# Search over strain along [0001] under uniaxial stress for a chosen uniaxial stress of ZnSiN2 (P3m1)

For ZnSiN2 (P3m1), the strain along [0001] under uniaxial stress is sought at which the uniaxial stress comes to −2.92 GPa (within 0.40 GPa). Calculations with PET-OMAD-S in UPET were used for this. The available settings are limited to -1, -0.5, +0.5 and +1 %.

The initial run was done at +1 % and yields 3.24 GPa.

The value so far is too high. Since more stretching needs more tensile stress, the next run uses +0.5 %, which gives 1.55 GPa.

A straight line through the last two runs reaches the target at about −0.82 %. The nearest available setting is −1 %, which gives −3.86 GPa.

The target is bracketed by −1 % and +0.5 %. At −0.5 %, which lies between them, −1.94 GPa is obtained.

The search ends without a match. The settings −1 % and −0.5 % are neighbours and bracket the target of −2.92 GPa, yet both results lie outside the tolerance. −1 % comes closest, giving −3.86 GPa, and linear interpolation places the target at about −0.76 %.